At what shear strain between [010] and [001] does the mean nearest-neighbour distance of GeSnS4 (P2/m) reach 2.4385 Å, within 0.0020 Å? To be settled by PET-OMat-S+D3(BJ) calculations in UPET 0.3.1. The available settings are 0, +2.25, +4.5 and +6.75 %. No runs are possible between or beyond them.

Starting at 0 % gives 2.4606 Å.

An end setting was used first and its value is too high. Only one side is left to search, and +2.25 % comes next, with 2.4503 Å.

Drawing a straight line through the last two points puts the target near +4.8 %. The closest setting on offer is +4.5 %. Result: 2.4384 Å.

This is close enough to 2.4385 Å, so the search ends here, after three runs.